The question here concerns AsTe (rock salt): for what biaxial strain in the (111) plane is its in-plane stress equal to -0.51 GPa, within 0.04 GPa? I address it with PET-OMat-S, as implemented in UPET. Calculations are available only at the following settings: -1, -0.5, +0.5 and +1 %.

I started the search at +1 %, where the value comes out as 0.39 GPa. The search has so far produced a value that is too high. As more stretching needs more tensile stress, the setting to try next is -0.5 %. Its result is -0.27 GPa. A straight line through the last two runs reaches the target at about -1.05 %. The nearest available setting is -1 %, and there I obtain -0.49 GPa. The result falls within the tolerance, and three runs were enough to reach it.